Question: which of 15 crystals that contain selenium has a formation energy of -0.32 eV/atom, within 0.02 eV/atom? Formation energy was calculated one candidate at a time with PBE+D3(BJ) in VASP.

Earlier calculations give the following mean nearest-neighbour distances for the candidates:

| candidate | structure | mean nearest-neighbour distance (Å) |
|---|---|---|
| Zr2TiTaSe8 | C2/m | 2.63 |
| InCuBi2Se5 | P3m1 | 2.74 |
| Al2SeS | R3m | 2.38 |
| TaNbW2Se4S4 | Pm | 2.47 |
| Al2SeS | P3m1 | 2.38 |
| Pt2Sn2SeS7 | P3m1 | 2.50 |
| Pt3Se4S2 | P-3m1 | 2.48 |
| NbMo3Se4S4 | P3m1 | 2.46 |
| GaInSe2 | P6_3mc | 2.57 |
| Pt4Te2Se5S | P3m1 | 2.55 |
| GaSb3Te3Se3 | P3m1 | 2.80 |
| HfSn2Se6 | C2/m | 2.70 |
| Bi2Te2Se | R3m | 3.02 |
| WMo2Se4S2 | Cm | 2.47 |
| TiWSe4 | P-6m2 | 2.54 |

Among crystals that contain selenium, a larger mean nearest-neighbour distance has mostly gone with a higher formation energy in earlier results, so the search uses that. The calculated formation energy of Al2SeS (R3m), the first candidate, is -0.78 eV/atom. Too low. Moving to a larger mean nearest-neighbour distance, I ran HfSn2Se6 (mean nearest-neighbour distance 2.70 Å) and got -0.65 eV/atom. Since the value is too low, a larger mean nearest-neighbour distance is needed. Bi2Te2Se, with 3.02 Å, gives -0.27 eV/atom. That is above target. Next is GaSb3Te3Se3, with a smaller mean nearest-neighbour distance of 2.80 Å. Result: -0.23 eV/atom. GaSb3Te3Se3 goes the wrong way relative to the trend. Mean nearest-neighbour distance alone does not decide the outcome. Since the value is too high, a smaller mean nearest-neighbour distance is needed. InCuBi2Se5, with 2.74 Å, gives -0.33 eV/atom. This crystal meets the target within the tolerance. Total: five runs.